Among 11 crystals of space group C2/m that contain carbon, one with a formation energy of −0.642 eV/atom (tolerance 0.040 eV/atom) is sought. Candidates are calculated one after the other with PET-OMat-S in UPET 0.3.1.

Earlier calculations provide the mean nearest-neighbour distance for every candidate, as summarised below.

\begin{tabular}{lr}
\hline
candidate & mean nearest-neighbour distance (Å) \\
\hline
Ta3VC4 & 2.1812 \\
Ta2NbC3 & 2.2253 \\
Al8Ge3C3 & 2.1183 \\
Ge4C & 2.1242 \\
Hf2TaNb2C5 & 2.2592 \\
ZrVCr4C4 & 1.9951 \\
HfVCr4C4 & 1.9932 \\
Ta7NbC8 & 2.2328 \\
Hf3Nb3C2N4 & 2.2310 \\
TiTa3C4 & 2.2052 \\
TiVCr4C4 & 1.9755 \\
\hline
\end{tabular}

Earlier results for crystals of space group C2/m that contain carbon show that those with a larger mean nearest-neighbour distance mostly have a lower formation energy. This guides the choice of the next candidate.

1. A first calculation, for Ge4C, yields 0.367 eV/atom.
2. This is too high, so a crystal with a larger mean nearest-neighbour distance is next: Hf2TaNb2C5, whose mean nearest-neighbour distance is 2.2592 Å. It gives −0.771 eV/atom.
3. From a linear estimate through the last two results, the target lies near a mean nearest-neighbour distance of 2.2439 Å. The closest remaining candidate is Ta7NbC8, at 2.2328 Å, which gives −0.626 eV/atom.

Since this is within the tolerance of the target, no further crystals need to be examined.